The runs below seek the biaxial strain in the (001) plane at which Cd2Pb3Se5 (C2/m) has a strain normal to the plane of -0.80 %, within 0.10 %. All of them were carried out with PBEsol in GPAW. Runs can be carried out at -2, -1, +1 and +2 % and at no other settings.

The initial run is made at -2 % and gives 1.56 %.

The value so far was too high, and since a crystal that is stretched in a plane usually gets thinner across it, the search moved to +1 %, which gave -0.73 %. The target is reached at +1 %, with -0.73 %. This took two runs in all.